**Tuning the minimum direct gap of Y2ScAlGaN5 (Cm) by adjusting the strain along [100] under uniaxial stress**

The aim here is to find the strain along [100] under uniaxial stress at which Y2ScAlGaN5 (Cm) has a minimum direct gap of 1.29 eV, give or take 0.01 eV, using calculations with vdW-DF-C09 in SIESTA 5.4.2. The structures used here come from an earlier relaxation with PBEsol, a different method from the one used for the values. The choice is limited, as the calculations can be carried out only at -1.5, -0.75, 0, +0.75 and +1.5 %.

We begin at 0 %, which yields 1.38 eV. This is above the target, but one run alone cannot say in which direction to move. A second run at -0.75 % gives 1.42 eV. The linear estimate from the two latest runs is about +1.69 %. Running at +1.5 %, the nearest possible setting, gives 1.29 eV. Close enough to the target of 1.29 eV, that result ends the search.